Which of 9 crystals that contain selenium has a minimum direct gap of 2.209 eV, within 0.100 eV? We calculate the minimum direct gap of one candidate at a time with G0W0@PBE in VASP 6.6.1. The atomic positions and cell shapes are relaxed beforehand with r2SCAN. We already know the mean atomic mass for all candidates. Here are the values.

| candidate | structure | mean atomic mass (u) |
|---|---|---|
| Zn2BeSe2S | P3m1 | 54.96 |
| HgPbSe2 | P3m1 | 141.43 |
| FeSe2 | Pnnm | 71.26 |
| TaCu3Se4 | P-43m | 85.93 |
| CsAuSe | Cmcm | 136.28 |
| Sn4Te2SeS | Pm | 105.13 |
| LaCuSeO | P4/nmm | 74.36 |
| MgAlGaSe4 | I-4 | 62.41 |
| Mg5PbSe3S3 | Cm | 55.15 |

In earlier results for crystals that contain selenium, candidates whose mean atomic mass is higher mostly have a minimum direct gap that is smaller. This guides which one the search tries.

For HgPbSe2, the first candidate, the calculation returns 0.845 eV.

Too low. We turn to Sn4Te2SeS, whose mean atomic mass is lower at 105.13 u, and obtain 1.177 eV.

That is too low, so we pick a crystal with a lower mean atomic mass: LaCuSeO, with 74.36 u. It gives 2.276 eV.

That matches the target of 2.209 eV, and the search ends after three runs.